Solution: the strain along [0001] under uniaxial stress needed for a given volume per atom of AlGa2InSb4 (R3m)

The task is to find the strain along [0001] under uniaxial stress at which AlGa2InSb4 (R3m) has a volume per atom of 30.813 Å³, to within 0.050 Å³. The volume per atom is calculated with r2SCAN in the unnamed plane-wave code. We are restricted to runs at -3, -1.5, 0, +1.5 and +3 %.

The search begins with a run at 0 %, which gives 30.551 Å³. The value so far is too low. Since stretching a crystal usually gives it more volume, the next setting to try is +1.5 %, which gives 30.829 Å³. This meets the target of 30.813 Å³ within the tolerance, and the search ends. The exact value of 30.813 Å³ would lie at about +1.41 %, by interpolation between the runs.